### Crystals that contain titanium: search by volume per atom

We search 14 crystals that contain titanium for a volume per atom of 15.8 Å³ within 0.2 Å³, running CHGNet 0.3.0 in the chgnet package for one candidate after another.

Known values of the mean atomic mass for the candidates:

| candidate | structure | mean atomic mass (u) |
|---|---|---|
| TiWO5 | Pmma | 44.5 |
| TiCo3 | I4/mmm | 56.2 |
| Ba2SrTi3O9 | Cmmm | 43.3 |
| NaTiO2 | R-3m | 25.7 |
| TiV3O8 | Cmmm | 27.4 |
| HfTi2TaO8 | Pmmm | 48.6 |
| La2TiCdO6 | Fm-3m | 53.4 |
| TiTaAl8 | P2/m | 44.5 |
| TiNiSi | Pnma | 44.9 |
| Ti3VO8 | P6_3mc | 26.9 |
| TiVN2 | C2/m | 31.7 |
| TiSn3O8 | I-42m | 44.3 |
| Ti3SiC2 | P6_3/mmc | 32.6 |
| Ti3Ir | Pm-3n | 84.0 |

In earlier results for crystals that contain titanium, the volume per atom is mostly larger where the mean atomic mass is higher. The search relies on this within these crystals.

First, NaTiO2 is calculated, giving a volume per atom of 10.8 Å³. Since the value is too low, we choose TiCo3, whose mean atomic mass is higher at 56.2 u. The result is 11.6 Å³. Below the target, so the search turns to a higher mean atomic mass. Ti3Ir, at 84.0 u, yields 15.9 Å³. The search ends with Ti3Ir, at 15.9 Å³ against a target of 15.8 Å³, after three runs.